**Finding the biaxial strain in the (001) plane at which TaNb3S8 (P2/m) reaches a chosen in-plane stress**

Here the aim is to adjust the biaxial strain in the (001) plane until the in-plane stress of TaNb3S8 (P2/m) comes within 0.2 GPa of 1.2 GPa. Each run is a calculation with PBE in CP2K 2026.2. The calculations can be carried out only at the following settings: -1.5, -0.75, +0.75 and +1.5 %.

A first calculation is made at −0.75 %. The result is −1.3 GPa.

Our result is too low, and we use what is known to decide the next step. As more stretching needs more tensile stress, the appropriate setting is +1.5 %. With it we obtain 2.4 GPa.

If we draw a straight line through the last two runs, it meets the target at roughly +0.77 %. We therefore take the nearest available setting, +0.75 %, and obtain 1.2 GPa.

Since this value is close enough to the target of 1.2 GPa, the search is complete. It took three runs.